Calculations with SevenNet-l3i5 in SevenNet were performed for one candidate at a time, in order to identify among 12 crystals that contain gallium one whose bulk modulus is 181.1 GPa, within 5.0 GPa.

Earlier calculations have provided the mean nearest-neighbour distance for each candidate. These values are given below.

| candidate | mean nearest-neighbour distance (Å) |
|---|---|
| AlGa5P5N (Cm) | 2.25 |
| LuAl2GaO6 (R3) | 1.93 |
| Al4GaSb3P2 (R3m) | 2.52 |
| Ga2CO (P-6m2) | 2.05 |
| Al3Ga2In2P7 (I-4m2) | 2.42 |
| Y2AlGaO6 (P-6m2) | 1.98 |
| Ga3In3Te5Se (Pm) | 2.95 |
| YGaN2 (P3m1) | 2.04 |
| Ga2InSbN4 (P-42m) | 2.05 |
| GaTlSb2 (P-4m2) | 2.77 |
| AlGa3In2N6 (Cm) | 1.98 |
| GaSb (zinc blende) | 2.67 |

Among crystals that contain gallium, a larger mean nearest-neighbour distance has been found in earlier results to go mostly with a lower bulk modulus, and the choice of candidates was guided accordingly.

First, Al3Ga2In2P7 was calculated, yielding a bulk modulus of 70.1 GPa. A crystal with a smaller mean nearest-neighbour distance was needed after this low value, and LuAl2GaO6, at 1.93 Å, was calculated, giving 183.6 GPa. The result matches the target of 181.1 GPa, and the search among the crystals was ended.